We seek the biaxial strain in the (001) plane at which KTaO3 (cubic perovskite) has a mean nearest-neighbour distance of 2.1665 Å, to within 0.0020 Å. The mean nearest-neighbour distance is calculated with PBEsol using VASP. Consider only -1.6, -0.8, 0, +0.8 and +1.6 %, since runs at any other setting are not possible here.

Start with 0 %. The result is 2.1604 Å. With the value too low, the next setting is chosen on the side indicated by the fact that stretching a crystal usually moves its atoms apart. This is +0.8 %, and the result is 2.1661 Å. This lies within the tolerance, and the search ends.